This section looks for the thickness of a film with (10-10) faces at which MgTe (wurtzite) has a band gap of 3.68 eV. A deviation of 0.02 eV is allowed. The calculations use HSE06@PBE in GPAW. The atomic positions and cells were relaxed with r2SCAN beforehand. We were limited to runs at 4, 7.9, 11.9 and 15.8 Å.

The first run, at 15.8 Å, gives 3.22 eV. The first result, taken at the outermost setting, was under the target. The search can only move one way from there, so 11.9 Å followed, giving 3.24 eV.

The result is closer to the target, but not close enough. I continued in the same direction to 4 Å. There the result is 3.67 eV. The result matches 3.68 eV within the tolerance. So the search stops after three runs.